## Pressure needed for a given density in Zr2TiSe5S (Cm)

Which pressure gives Zr2TiSe5S (Cm) a density of 5.350 g/cm³, within 0.020 g/cm³? Runs with r2SCAN+D3(BJ) in VASP 6.6.1 settle it. The search is limited to 0, 1, 2 and 4 GPa, as runs at other settings are not possible.

The search starts at 0 GPa, with a result of 5.080 g/cm³.

2 GPa comes next, because pressure raises the density and the value so far is too low. It gives 5.350 g/cm³.

This is within the tolerance of the target, so the search ends.